### The formation energy of crystals that contain hafnium and the search for a match

We look among 9 crystals that contain hafnium for a formation energy of −1.4374 eV/atom, within 0.0900 eV/atom. The formation energy is computed for a single candidate at a time, using SevenNet-0+D3(BJ) in SevenNet 0.13.0.

The volume per atom of every candidate is already known from earlier calculations. Here they are.

```
candidate,structure,volume per atom (Å³)
Hf2TiSiO8,Pm,10.8
Zr3HfSe8,P-42m,23.1
HfS2,CdI2 type,21.4
HfTiSiSnO8,I-4m2,11.5
HfTiSe4,P2_1,21.0
ZrHfTi2S8,Cmm2,20.8
HfSnO4,Cm,14.5
BaSrHf2O6,Cmmm,14.2
KLaHf2O6,Pmm2,13.9
```

Earlier results give a useful hint, at least for crystals that contain hafnium. The volumes per atom and formation energies mostly move together. So a candidate with a larger volume per atom likely has a higher formation energy.

We start with HfSnO4. The result is −2.6194 eV/atom. That is too low. So the next crystal should have a larger volume per atom. We pick HfTiSe4, with 21.0 Å³. It gives −1.1331 eV/atom. Draw a straight line through the last two points. It reaches the target at a volume per atom of roughly 19.7 Å³. ZrHfTi2S8, at 20.8 Å³, is the closest match left. It gives −1.4142 eV/atom. The result is within the tolerance of the target value. This crystal is the answer.